Finding a target ionisation energy among films that contain phosphorus

The aim was to find which of 9 films that contain phosphorus had an ionisation energy of 1.79 eV, within 0.08 eV. The ionisation energy was calculated for one candidate at a time with PBE in GPAW 26.7.0. The table below lists the band gap of the candidates, taken from earlier calculations.

\begin{tabular}{lrrr}
\hline
candidate & crystal structure & film & band gap (eV) \\
\hline
Al2InP2N(11-20) & P3m1 & 3.7 Å & 2.1 \\
AlB2P3(110) & Cmc2\_1 & 15.5 Å & 1.0 \\
Cs4PBr(11-20) & R-3m & 6.2 Å & 0.1 \\
CaCuP(11-20) & P6\_3/mmc & 8.1 Å & 0.7 \\
AlIn2As2P(11-20) & P3m1 & 4.2 Å & 1.8 \\
AlP(0001) & R-3m & 6.6 Å & 2.2 \\
AlIn2AsP2(11-20) & P3m1 & 8.3 Å & 1.4 \\
ZnGeAsP(11-20) & R3m & 4.0 Å & 1.2 \\
BP(10-10) & wurtzite & 11.1 Å & 0.6 \\
\hline
\end{tabular}

In earlier results for films that contain phosphorus, those with a larger band gap mostly also had a higher ionisation energy, and this trend guided the search. AlIn2AsP2(11-20) was taken as the first candidate. Its ionisation energy was 5.31 eV. The value exceeded the target, so the search moved to a smaller band gap, taking Cs4PBr(11-20) (0.1 eV). It gave 1.80 eV. This was the crystal that had been looked for, and the search ended after two runs.